At what biaxial strain in the (001) plane does the in-plane stress of SnSiO4 (Pmn2_1) come to -9.278 GPa, within 0.800 GPa? Calculations with PBE in VASP answer this. The available settings are limited to -2.4, -1.2, +1.2 and +2.4 %.

At +1.2 %, the first calculation yields 4.213 GPa. Our current value is too high, and more stretching needs more tensile stress. The search therefore moves to -1.2 %, which gives -4.378 GPa. Drawing a straight line through the last two results, we expect the target near -2.6 %. We take the closest available setting, -2.4 %, and get -8.784 GPa. The result is close enough to the target, so we are done after three runs.

For reference, here are all of these runs again, in the order they were carried out.

| strain (%) | in-plane stress (GPa) |
|---|---|
| 1.2 | 4.213 |
| -1.2 | -4.378 |
| -2.4 | -8.784 |